### Candidate search for a given defect formation energy among tin vacancies in crystals that contain carbon

Which of 8 tin vacancies in crystals that contain carbon has a defect formation energy of 4.592 eV, within 0.080 eV? The defect formation energy is calculated with MACE-MPA-0 in MACE for one candidate at a time.

Previously calculated maximum shifts of a host atom of the candidates are as follows.

| candidate | crystal structure | defect | max. shift of a host atom (Å) |
|---|---|---|---|
| Si4SnC5 | R3m | Sn vacancy, cell of 39 atoms | 0.185 |
| Si5SnC6 | P3m1 | Sn vacancy, cell of 47 atoms | 0.213 |
| SnC | P6_3mc | Sn vacancy (site 1 of 2), +0.8% biaxial strain in the (0001) plane, cell of 31 atoms | 0.266 |
| Ge2Sn5C3 | P3m1 | Sn vacancy (site 1 of 5), cell of 29 atoms | 0.453 |
| Si3Ge2Sn2C3 | R3m | Sn vacancy (4-fold site), cell of 29 atoms | 0.714 |
| Hf2SnC | P6_3/mmc | Sn vacancy, cell of 31 atoms | 0.026 |
| SnGeSiC | P3m1 | Sn vacancy (site 1 of 3), cell of 35 atoms | 0.456 |
| HfSn3C4 | P-43m | Sn vacancy, cell of 31 atoms | 0.432 |

The choice relies on earlier results for tin vacancies in crystals that contain carbon: where the maximum shift of a host atom is larger, the defect formation energy is mostly higher.

The Sn vacancy in Si4SnC5 is calculated first: 2.748 eV. That is too low. Next comes a crystal with a larger maximum shift of a host atom: the Sn vacancy in Si3Ge2Sn2C3, at 0.714 Å. It gives 4.558 eV. With a target of 4.592 eV, this crystal meets the criterion, and no further crystals are needed.